The task is to find, among 15 crystals that contain germanium, a crystal whose volume per atom is 22.82 Å³. A deviation of 0.70 Å³ is allowed. The calculations use PBE in GPAW, one crystal after another. For every candidate we already know the mean atomic mass. The table gives it.

| candidate | structure | mean atomic mass (u) |
|---|---|---|
| Ge2Pb | P-6m2 | 117.49 |
| ZrHfGe2O8 | I-4 | 45.25 |
| SiGe5 | P3m1 | 65.21 |
| SiGe | wurtzite | 50.36 |
| TaNbGe2 | P4/mmm | 104.78 |
| Ge3SnTe3Se | Cm | 99.80 |
| GeSnC2 | R3m | 53.84 |
| NaGe | Fd-3m | 47.81 |
| ZnGeSeS | Pmm2 | 62.26 |
| Zn2GeSbP | P4mm | 71.22 |
| ZnGe3O4 | Cmmm | 43.41 |
| NiPtGe2 | Pmc2_1 | 99.76 |
| Ge6SnPb5 | P-4m2 | 132.54 |
| Ge6SnPb | Pm | 95.21 |
| GePbS4 | Cmmm | 68.01 |

For crystals that contain germanium, earlier results link the two properties: a higher mean atomic mass mostly comes with a larger volume per atom. This tells us which candidate to try.

1. The search begins with GeSnC2, which gives 14.82 Å³.
2. We are too low. A crystal with a higher mean atomic mass should help. Ge6SnPb has 95.21 u and gives 27.69 Å³.
3. Fit a straight line to the last two results. The target then lies at a mean atomic mass of roughly 79.56 u. So we take Zn2GeSbP, whose mean atomic mass is 71.22 u. It gives 22.53 Å³.

This matches the target of 22.82 Å³, so this crystal is the answer.